Setting the lattice parameter a of LaLuMgO4 (Aem2) by adjusting the pressure

Here the goal is a lattice parameter a of 5.503 Å for LaLuMgO4 (Aem2), within 0.004 Å, and the setting to vary is pressure. All runs use PBEsol in VASP. Settings other than 0, 2, 4 and 6 GPa could not be run, so only those values are covered.

Starting at 0 GPa, the result is 5.560 Å. The value so far is too high. Since pressure usually shortens the lattice parameters, the next setting to try is 2 GPa, which gave 5.536 Å.

The last two results, joined by a straight line, hit the target at roughly 4.7 GPa. So next is 4 GPa, giving 5.512 Å. Still short of the target after a step the right way, so the run goes on to 6 GPa. It gives 5.490 Å. Since 4 GPa and 6 GPa are adjacent settings and their results straddle 5.503 Å without either landing within tolerance, there is nothing more to try. The nearest is 4 GPa, giving 5.512 Å. Drawing a straight line between the two gives about 4.8 GPa.